I want to find which of the 8 crystals that contain copper reaches a minimum optical phonon frequency of 103.2 cm⁻¹, within 3.0 cm⁻¹. To answer this I calculate one candidate at a time with PBEsol in Quantum ESPRESSO 7.5.

Earlier calculations give the bulk modulus for each candidate, as follows.

| candidate | structure | bulk modulus (GPa) |
|---|---|---|
| NbCo2Cu | P4/mmm | 224.0 |
| NbCu3S4 | P-43m | 46.7 |
| LaCu5 | P6/mmm | 117.5 |
| LiCu2Si | Heusler | 123.4 |
| NiCu | P4/mmm | 201.9 |
| Al2CuRh | Heusler | 171.8 |
| Al3Cu5 | Cmmm | 144.7 |
| TiTaCu2 | Heusler | 178.5 |

Earlier results for crystals that contain copper show that those with a higher bulk modulus mostly have a higher minimum optical phonon frequency. I used this to guide the choice.

The first calculation, for LaCu5, gives a minimum optical phonon frequency of 28.6 cm⁻¹.

Since the result is below the target, I picked a crystal with a higher bulk modulus: NiCu, at 201.9 GPa. It gives 202.4 cm⁻¹.

A linear estimate from the last two results points to a bulk modulus near 153.7 GPa. The closest remaining crystal is Al3Cu5, at 144.7 GPa, which gives 66.6 cm⁻¹.

From the last two runs, a straight line reaches the target at a bulk modulus of about 160.1 GPa. I took Al2CuRh (171.8 GPa), the nearest one left, and got 136.1 cm⁻¹.

I am closing this search without a match after four runs. To reach 103.2 cm⁻¹, the results and the search rule put the required bulk modulus between 144.7 GPa and 171.8 GPa, and I have no untried candidate in that interval. The nearest result came from Al2CuRh, with 136.1 cm⁻¹.